This study searches 12 crystals of space group C2/m for a formation energy of -1.260 eV/atom within 0.050 eV/atom. Each candidate is evaluated in turn with PBE+D3(BJ) as implemented in VASP.

For each candidate, the volume per atom is already available from earlier calculations and is reported below.

| candidate | volume per atom (Å³) |
|---|---|
| Hf2MoS6 | 19.78 |
| PdPtTe2 | 22.15 |
| CdAsTe3 | 30.93 |
| CuBiCl4 | 25.42 |
| Y4TeSeO4 | 18.08 |
| CuAsCl4 | 22.88 |
| CuSbCl4 | 24.74 |
| InAuI4 | 34.87 |
| TiSn2Se6 | 23.93 |
| TaPtSe4 | 21.68 |
| Mo2SeS3 | 17.93 |
| SbAsTe2Se | 27.78 |

In the case of crystals of space group C2/m, earlier work shows that a larger volume per atom is largely associated with a higher formation energy, and the search is steered accordingly.

We begin with CuAsCl4, for which the formation energy is -0.564 eV/atom. The result is above the target, so Y4TeSeO4, with a smaller volume per atom of 18.08 Å³, is calculated next and gives -3.107 eV/atom. The last two results, joined by a straight line, point to a volume per atom of about 21.57 Å³. Among the candidates left, TaPtSe4 is nearest, with 21.68 Å³, and gives -0.445 eV/atom. From a linear estimate through the last two points, the target should lie at a volume per atom of approximately 20.58 Å³. We therefore calculate Hf2MoS6 (19.78 Å³), the nearest remaining candidate, obtaining -1.294 eV/atom. As this matches the target within the tolerance, the crystal sought has been found and the search terminates.